Search over share of Mo replaced by Pb for WMo2 (C2/m). Target lattice parameter b: 4.464 Å ± 0.002 Å. Method PBEsol, program unnamed. The available settings are 0, 4.17, 6.25 and 25 %, and no others can be run.

The starting run, at 0 %, yields 4.438 Å. Starting at an end of the range gave a value that was too low. That leaves settings on one side only. The next run uses 6.25 % and gives 4.463 Å. The target is met within tolerance after two runs. No further runs.